# Tuning the mean nearest-neighbour distance of NbS2 (single layer) by varying the biaxial strain in its plane

This section finds the biaxial strain in its plane that gives NbS2 (single layer) a mean nearest-neighbour distance of 2.4947 Å, within 0.0010 Å. All runs used PBE as implemented in CP2K 2026.2. Only 0, +1, +2 and +3 % are available as settings for the runs.

A first calculation at 0 % yields 2.4854 Å.
The current result is too low. Because stretching a crystal usually moves its atoms apart, the search moved to +2 %, which gave 2.5034 Å.
A straight line through the last two runs reaches the target at about +1.0 %. The nearest available setting is +1 %, which gives 2.4942 Å.
This meets the target within the tolerance. The search required three runs.